Here we search for the share of Ga replaced by In at which the lattice parameter b of Al2Ga3N5 (Cm) equals 3.2736 Å to within 0.0090 Å, using PET-OMat-S+D3(BJ) in UPET. We can only run the calculation at 0, 33.3, 66.7 and 100 %.

At 33.3 %, the first run gives 3.2117 Å. We are below the target but do not yet know which way to go, so we also run at 0 %. That gives 3.1518 Å. From a straight line through the two latest points, the target should lie near 68 %. At 66.7 %, the nearest available setting, we get 3.2697 Å. This meets the target of 3.2736 Å within the tolerance, so no further runs are needed.